**Determination of the biaxial strain in the (0001) plane that yields a prescribed minimum direct gap in Al2AsP (P3m1)**

The aim is a minimum direct gap of 1.882 eV for Al2AsP (P3m1), with a tolerance of 0.030 eV. The required biaxial strain in the (0001) plane is located by a series of LDA calculations in GPAW 26.7.0. The settings considered here are restricted to 0, +1.2, +2.4 and +3.6 %.

A first calculation at +1.2 % gives 1.720 eV. As the value lies below the target and one run alone does not indicate the trend, +3.6 % is tried next, giving 1.204 eV. A linear estimate from the last two runs places the target near +0.4 %. The closest setting available is 0 %, and it yields 1.903 eV. With this value, the target of 1.882 eV is met within the tolerance, so the search was ended after three runs.